Search among crystals that contain gallium for a target band gap

The aim is to identify which of 9 crystals that contain gallium has a band gap of 3.7 eV within 0.3 eV. Candidates are calculated one after another with DD-RSH-CAM in VASP. The geometries are those obtained from an earlier relaxation with r2SCAN.

For all candidates, the mean atomic mass is available in advance, as listed below.

```
candidate,structure,mean atomic mass (u)
AlGa3Sb4,Amm2,90.40
Ga2S3,Cc,47.13
Al2GaInP4,Amm2,45.30
Al3Ga3Sb5As,P3m1,81.15
GaInTeS2,Cc,75.25
Al2GaAsP2,Imm2,43.43
AlGaO3,R3c,28.94
GaAl3N4,P-43m,25.84
MgAlGaO4,Imma,26.43
```

For crystals that contain gallium, it is known from earlier results that a higher mean atomic mass is mostly accompanied by a smaller band gap. This trend is used to select the next candidate. The first candidate is AlGaO3, for which a band gap of 7.5 eV is obtained. This result is above the target, so a crystal with a higher mean atomic mass is taken next: GaInTeS2, whose mean atomic mass is 75.25 u. It gives 3.0 eV. A lower mean atomic mass is sought in the next candidate because the last result lies below the target. This leads to Ga2S3, with 47.13 u, which gives 3.5 eV. With this result inside the tolerance, the crystal is identified as the one sought, after three runs.